The aim is to find the pressure at which the mean nearest-neighbour distance of Mg3Zn2O5 (R-3m) reaches 2.0993 Å, within 0.0010 Å. Calculations with LDA in CP2K are used to answer this. Calculations are available only at 0, 2, 4 and 8 GPa, so the question can be answered only for these settings.

The first run, at 2 GPa, gives 2.0917 Å.

Given that pressure usually brings the atoms closer together, and that the present value is too low, the setting 0 GPa follows. Its result is 2.0995 Å.

Since the target of 2.0993 Å is met within the tolerance, the search stops here.